Using PBEsol in CP2K, we go through 11 crystals that contain arsenic one at a time, looking for a maximum atomic spin moment of 0.562 μB within 0.100 μB.

Here is the density of states near the Fermi level for each candidate, taken from earlier calculations.

```
candidate             DOS within 0.2 eV of the Fermi level (states/eV per atom)
BaMn2As2 (I4/mmm)                                                         0.150
CoAs (wurtzite)                                                           0.898
VFeAs2 (Pmn2_1)                                                           0.639
SrCr2As2 (I4/mmm)                                                         0.712
VCrAs2 (P-3m1)                                                            0.606
VNiAs (half-Heusler)                                                      0.897
SrMn2As2 (P-3m1)                                                          0.768
VNiAs2 (Pmn2_1)                                                           0.590
VAlAsN (P3m1)                                                             0.498
BaCo2As2 (I4/mmm)                                                         0.840
VMnAs2 (P-3m1)                                                            0.750
```

We can use a trend from earlier results. For crystals that contain arsenic, the maximum atomic spin moment is mostly smaller where the density of states near the Fermi level is higher.

1. The first candidate, BaMn2As2, comes out at 3.610 μB.
2. The value is too high. Going to a higher density of states near the Fermi level, the next candidate is VMnAs2 at 0.750 states/eV per atom, giving 2.884 μB.
3. That is too high, so next we take a crystal with a higher density of states near the Fermi level: CoAs, whose density of states near the Fermi level is 0.898 states/eV per atom. It gives 0.528 μB.

This crystal meets the target, and we stop after three runs.